A search for a set effective hole mass across crystals that contain aluminium

The task is to find which of 9 crystals that contain aluminium has an effective hole mass of 0.680 mₑ, within 0.010 mₑ. We calculate the effective hole mass one candidate at a time with PBEsol+D3 in SIESTA 5.4.2.

Earlier calculations give the band gap of each candidate, as listed below.

| candidate | structure | band gap (eV) |
|---|---|---|
| Al3SbAs2 | I-4m2 | 1.15 |
| AlGa2Sb3 | P3m1 | 0.36 |
| Al2SeS | R3m | 1.12 |
| AlN | NiAs type | 4.69 |
| Al2SeS | P6_3mc | 1.05 |
| AlIn2N3 | P3m1 | 0.39 |
| Al2SbP | P3m1 | 0.32 |
| Al4As3P | P-43m | 1.25 |
| Al2Ga3InN6 | P31m | 2.18 |

For crystals that contain aluminium, earlier results link a larger band gap to a larger effective hole mass in most cases, and the search follows this trend.

The first candidate is Al2SeS (R3m), with an effective hole mass of 0.464 mₑ. The result falls short of the target. We move to a larger band gap and take Al4As3P (1.25 eV), which yields 0.257 mₑ. Al4As3P breaks the rule of thumb and moves the value away from the target. Other factors besides band gap clearly matter, so the search proceeds. To raise the value, we pick a crystal with a larger band gap, AlN at 4.69 eV. It gives 0.679 mₑ. This crystal fits the target of 0.680 mₑ, and the search stops here.